We want to find the pressure at which In5AsP4 (I-4) has a volume per atom of 25.271 Å³, give or take 0.100 Å³. To get there we run PBE calculations in GPAW 26.7.0. Keep in mind that runs are possible only at 0, 2, 4 and 6 GPa, and at no other setting.

At 0 GPa, our first calculation comes out at 26.870 Å³.

The value so far is too high. We know that pressure lowers the volume per atom, so the next setting should be on the side this points to. That is 4 GPa, and it gives 25.317 Å³.

That falls within the tolerance, so we are done.